Out of 9 crystals that contain nickel, which one comes to a minimum direct gap of 1.09 eV, within 0.02 eV? We check the candidates one after another with WC in Elk 10.4.9. Before these calculations, the structures had been relaxed with PBEsol. The mean atomic mass of every candidate is already known:

```
candidate,mean atomic mass (u)
TiNiGe,60
HfNiPb,148
TiNiSi,45
HfNiGe,103
TiNiSn,75
ScNiSb,75
YNiBi,119
ZrNiSn,90
YNiSb,90
```

The choice is guided by a pattern seen earlier in crystals that contain nickel. Those whose mean atomic mass is higher mostly have a smaller minimum direct gap.

1. We start with YNiSb, which comes out at 1.27 eV.
2. The result is above the target, so we turn to a crystal with a higher mean atomic mass, namely YNiBi (119 u), which gives 0.74 eV.
3. Drawing a straight line through the last two points suggests a mean atomic mass of roughly 100 u. The nearest remaining candidate is HfNiGe (103 u), which gives 1.21 eV.

After three runs, the search comes up empty. Going by the results so far and the rule that guided the search, the crystal we want should have a mean atomic mass between 103 u and 119 u, yet none of the remaining candidates falls in that window. The closest result was that of HfNiGe, at 1.21 eV.